Among 15 crystals of space group R3m, the one with a mean nearest-neighbour distance of 2.14 Å, within 0.03 Å, is sought. The mean nearest-neighbour distance is calculated for one candidate at a time, with PBEsol in VASP.

The mean atomic mass of each candidate is available beforehand. It is shown here.

```
candidate,mean atomic mass (u)
NbGe2Sb,90
CaSiGe,47
Hg5SeS4,121
Sc2Al2GaN5,28
LiCd5O3F5,51
TiCrSiC,35
Hg7Se2S5,123
NaBrO3,30
Al2In2BiAs3,90
Ga4CdAs4S,72
Ga3In2N5,51
BaHfPt2Bi2,187
Ge3SnSe4,82
AlTlPN,69
TaCu3TeSe3,92
```

Earlier results for crystals of space group R3m show that those with a higher mean atomic mass mostly have a larger mean nearest-neighbour distance. This is used to guide the choice.

The first choice is BaHfPt2Bi2, with a result of 2.79 Å. The value is too high. The next candidate, TaCu3TeSe3, has a lower mean atomic mass (92 u). For it, 2.45 Å is obtained. The result is too high. A lower mean atomic mass is therefore sought. LiCd5O3F5 is chosen (51 u), and it gives 2.15 Å. The crystal sought has therefore been found.